Determination of the pressure at which W4Si7Ge (Amm2) attains a specified mean nearest-neighbour distance

The task is to find the pressure at which W4Si7Ge (Amm2) has a mean nearest-neighbour distance of 2.5744 Å, to within 0.0009 Å. The answer is sought through r2SCAN calculations in the unnamed plane-wave code. The settings open to calculation are restricted to 0, 2, 4 and 8 GPa.

The first calculation, at 4 GPa, yields 2.5830 Å.

It is known that pressure usually brings the atoms closer together. With the current value too high, the appropriate next setting is therefore 8 GPa, giving 2.5741 Å. This falls within the tolerance of the target, so the search ends.